### Finding the biaxial strain in the (100) plane that gives Al3CoCu3 (Imm2) a chosen mean nearest-neighbour distance

For Al3CoCu3 (Imm2), what biaxial strain in the (100) plane gives a mean nearest-neighbour distance of 2.521 Å within 0.001 Å? Calculations with MACE-MPA-0, done in MACE 0.3.16, will tell us. Keep in mind that the search is limited to the settings 0, +0.75, +1.5 and +2.25 %, because runs can only be carried out at these.

To start, we try 0 %, which gives 2.502 Å.

The result so far is too low. Since stretching a crystal usually moves its atoms apart, the next setting should lie on the side that corrects this, so we ran +0.75 %, which gave 2.512 Å.

Drawing a straight line through the last two results, we expect the target near +1.42 %. We take the closest setting we can, +1.5 %, and get 2.522 Å.

That is close enough to the target of 2.521 Å, and no further runs were needed. In total the search took three runs.